# A target surface energy among films with (11-20) faces that contain bismuth

Using PBEsol in VASP, we calculate the surface energy of 10 films with (11-20) faces that contain bismuth one at a time until one reaches 0.38 J/m², within 0.02 J/m². For reference, the table lists the mean nearest-neighbour distance of each candidate, taken from earlier calculations.

```
candidate        crystal structure   film  mean nearest-neighbour distance (Å)
In5BiSb4(11-20)                R3m  7.0 Å                                 2.83
NiPdBi2(11-20)               P-3m1  4.2 Å                                 2.58
CuBi(11-20)              NiAs type  8.7 Å                                 2.62
InNi3Bi(11-20)               P-6m2  6.4 Å                                 2.52
NiBi(11-20)              NiAs type  4.1 Å                                 2.55
BaAgBi(11-20)             P6_3/mmc  9.8 Å                                 2.99
NaBiSe2(11-20)                 R3m  9.8 Å                                 2.71
Mg3Bi2(11-20)                P-3m1  4.7 Å                                 2.89
Cu2SnBi(11-20)               P-6m2  8.5 Å                                 2.60
MgBi(11-20)                WC type  7.3 Å                                 3.05
```

For films with (11-20) faces that contain bismuth, earlier results indicate that the mean nearest-neighbour distance and the surface energy mostly move in opposite directions, with a larger mean nearest-neighbour distance going with a lower surface energy. We let this guide the search.

We start with CuBi(11-20) and obtain a surface energy of 0.70 J/m². Since the result is above the target, we turn to a crystal with a larger mean nearest-neighbour distance, namely In5BiSb4(11-20) (2.83 Å). It gives 0.43 J/m². The linear estimate from the last two results is a mean nearest-neighbour distance of roughly 2.87 Å. Among those left, Mg3Bi2(11-20), at 2.89 Å, is nearest, and its calculation gives 0.44 J/m². With Mg3Bi2(11-20), the value moved away from the target instead of towards it, which shows that the mean nearest-neighbour distance is not the only factor. We continue the search. Since the result is above the target, we turn to a crystal with a larger mean nearest-neighbour distance, namely BaAgBi(11-20) (2.99 Å). It gives 0.68 J/m². Contrary to the rule of thumb, BaAgBi(11-20) takes us further from the target. The mean nearest-neighbour distance evidently does not decide everything, and we go on from here. Since the result is above the target, we turn to a crystal with a larger mean nearest-neighbour distance, namely MgBi(11-20) (3.05 Å). It gives 0.38 J/m². This crystal satisfies the target of 0.38 J/m², which ends the search.